In this section I look for the strain along [1-100] under uniaxial stress that brings the volume per atom of La2SeCl2F2 (R-3m) to 22.77 Å³, within 0.01 Å³, with calculations done in the unnamed code at the rVV10 level. Only the settings -2.4, -1.2, 0, +1.2 and +2.4 % were available for the runs.

A first run was made at 0 % and gave 22.87 Å³.

It is known that stretching a crystal usually gives it more volume. As the current value was too high, this pointed towards -2.4 %, and that run returned 22.75 Å³.

With the target between the results for -2.4 % and 0 %, the setting -1.2 %, which lies between these two, was tried next and gives 22.81 Å³.

Neither -2.4 % nor -1.2 % meets the tolerance, although the target of 22.77 Å³ lies between their results and the two settings are neighbours. The closest result is 22.75 Å³, from -2.4 %. Drawing a straight line between both results gives about -2.0 % for the target.